Runs with PBE in VASP were used to locate the share of Sn replaced by Zr at which the band gap of Si2GeSn3N8 (Pm) equals 1.346 eV to within 0.050 eV. Calculations can only be done at 0, 33.3, 66.7 and 100 %.

At 0 %, the first calculation gives 0.994 eV.

The opening run was at the limit of the settings and gave too low a value. All other settings are therefore on the same side, and 66.7 % came next. It returned 1.855 eV.

The straight line through the two most recent points crosses the target at about 27 %. Running at 33.3 %, the nearest option, gives 1.359 eV.

The value is acceptably close to 1.346 eV, so no further runs are needed.